**Locating a target volume per atom among crystals that contain cadmium**

Which of 11 crystals that contain cadmium has a volume per atom of 23.3 Å³, within 0.6 Å³, was determined by calculating the volume per atom of the candidates one by one with PBEsol in the unnamed plane-wave code. The candidates are listed below together with their known mean atomic mass.

| candidate | mean atomic mass (u) |
|---|---|
| ZnCd3O4 (Pm-3m) | 58.33 |
| MnCd2SiO6 (Fm-3m) | 40.38 |
| Ga4CdBi4S (R3m) | 125.93 |
| Cd4HgS5 (I-4) | 81.05 |
| ZrCdN2 (P3m1) | 57.91 |
| CaMgCdO3 (C2/m) | 37.46 |
| Zn3CdSe4 (Pmm2) | 78.05 |
| Zn2CdWO6 (Imm2) | 52.30 |
| Mg2Cd2SiSnO8 (Imm2) | 39.16 |
| SrCd2O3 (Immm) | 60.07 |
| ZnCd3Se4 (P3m1) | 89.81 |

Earlier results for crystals that contain cadmium show that those with a higher mean atomic mass mostly have a larger volume per atom. This trend was used to guide the choice of candidates. Initially, ZnCd3Se4 was calculated, and its volume per atom was found to be 26.7 Å³. The result lay above the target. Accordingly, a candidate with a lower mean atomic mass was selected, namely Zn3CdSe4 (78.05 u), which gave 23.7 Å³. Agreement within the tolerance was thereby obtained, and the search among the crystals was ended after two runs.